## Selecting from crystals that contain calcium by band gap

Which of 10 crystals that contain calcium has a band gap of 1.084 eV, within 0.100 eV? The band gap is calculated for one candidate at a time with PBE in GPAW. Earlier calculations provide the formation energy for every candidate. These values are collected below.

| candidate | structure | formation energy (eV/atom) |
|---|---|---|
| CaFe4HgO8 | R3m | −1.27 |
| SrCaW2O8 | I-4 | −2.65 |
| SrCaTi2O6 | Pmm2 | −3.10 |
| CaMn2Pb2 | I4/mmm | 0.17 |
| CaZrSi2 | Amm2 | −0.57 |
| CaZrSO2 | P4/mmm | −2.62 |
| SrCaLi2H6 | P4/mmm | −0.48 |
| BaCaAl7Ga | P2 | −0.23 |
| CaMnI2F2 | R-3m | −1.61 |
| CaV2O6 | C2/m | −2.57 |

Earlier results for crystals that contain calcium show a tendency for the band gap to be smaller when the formation energy is higher. This is used to guide the selection.

The search begins with CaFe4HgO8. Its band gap is 0.000 eV.

Because this is too low, the search moves to CaV2O6, a crystal with a lower formation energy of −2.57 eV/atom. Its result is 2.682 eV.

A linear estimate from the last two results places the target near a formation energy of −1.80 eV/atom. The closest remaining candidate is CaMnI2F2 (−1.61 eV/atom), which yields 1.764 eV.

The search ends here without a match for the target of 1.084 eV. The results obtained so far, read alongside the guiding rule, indicate that the wanted crystal should have a formation energy between −1.61 eV/atom and −1.27 eV/atom. No candidate that remains untried has a formation energy in this interval. Of the crystals computed, CaMnI2F2 came closest, with a value of 1.764 eV.